To find where the lattice parameter b of Zn4TeS3 (Amm2) comes to 8.053 Å, within 0.020 Å, we vary the share of Zn replaced by Mg and calculate each setting with MACE-MPA-0 in MACE. Only the settings 0, 25, 50, 75 and 100 % are available for calculation.

A first calculation at 100 % yields 8.353 Å. The search starts at an extreme setting, and the value there is too high. That leaves only one direction to go. Setting 50 % comes next and yields 8.157 Å. Drawing a straight line through the two latest points puts the target near 23 %. At 25 %, the nearest setting we can use, the value is 8.064 Å. This result lies close enough to the target of 8.053 Å, and the search ends after three runs.

The table below lists every run described above, in the order we carried them out.

| share replaced (%) | b (Å) |
|---|---|
| 100 | 8.353 |
| 50 | 8.157 |
| 25 | 8.064 |